Screening films with (100) faces by surface energy

Calculations with PBE in GPAW are run on 10 films with (100) faces, one after the other, until one has a surface energy of 0.659 J/m² within 0.050 J/m².

The following table gives the mean nearest-neighbour distance of every candidate. The values come from earlier calculations.

| candidate | crystal structure | film | mean nearest-neighbour distance (Å) |
|---|---|---|---|
| Au3Bi(100) | Pmmn | 11.6 Å | 2.9063 |
| NiSi(100) | Pnma | 5.2 Å | 2.2870 |
| Si2Ge2SnC(100) | Imm2 | 7.7 Å | 2.0983 |
| Si2Ge3Pb(100) | I-4m2 | 6.2 Å | 2.5578 |
| CsRbGa2S4(100) | C2 | 17.7 Å | 2.5962 |
| SrAl4(100) | I4/mmm | 6.7 Å | 2.8297 |
| SiSn(100) | I-4m2 | 16.1 Å | 2.7515 |
| BaLi2Si(100) | Pmmn | 9.3 Å | 2.7830 |
| Sn(100) | I4_1/amd | 11.9 Å | 3.0058 |
| NbAs(100) | I4_1md | 3.5 Å | 2.5277 |

For films with (100) faces, a larger mean nearest-neighbour distance mostly goes with a lower surface energy. The choice of candidate follows this.

NbAs(100) is calculated first. The surface energy is 1.695 J/m². To bring the value down, a crystal with a larger mean nearest-neighbour distance is chosen. This is Sn(100) (3.0058 Å), which gives 0.387 J/m². Drawing a straight line through the last two results gives a mean nearest-neighbour distance near 2.9064 Å. Next is Au3Bi(100), with 2.9063 Å. It gives 0.633 J/m². This is the crystal sought. The search ends after three runs.